# Finding the biaxial strain in its plane that gives Ge2SeS (single layer) its target minimum direct gap

At which biaxial strain in its plane does the minimum direct gap of Ge2SeS (single layer) come to 0.986 eV, within 0.010 eV? We answer this with PBEsol runs in VASP 6.6.1. The setup allows runs at -1.2, 0, +1.2 and +2.4 % and at no other settings.

At 0 % the calculation returns 1.075 eV. The result lies above the target. To find out which way to go, we run at −1.2 % and get 0.982 eV. That is within the tolerance. The search takes two runs in total. Between the runs, interpolation places exactly 0.986 eV at roughly −1.15 %.